## Search for the biaxial strain in the (001) plane that gives IrMoO5 (Amm2) a target mean nearest-neighbour distance

The question is at which biaxial strain in the (001) plane the mean nearest-neighbour distance of IrMoO5 (Amm2) reaches 1.9309 Å, within 0.0030 Å. Calculations with PBE in VASP answer it. Only the settings -1.5, 0, +1.5 and +3 % are available for runs.

The search starts at 0 %. The result is 1.8971 Å. Status: the value is too low. Known relation: stretching a crystal usually moves its atoms apart. Next setting: +3 %. Result: 1.9289 Å. This matches the target of 1.9309 Å closely enough. The search ends.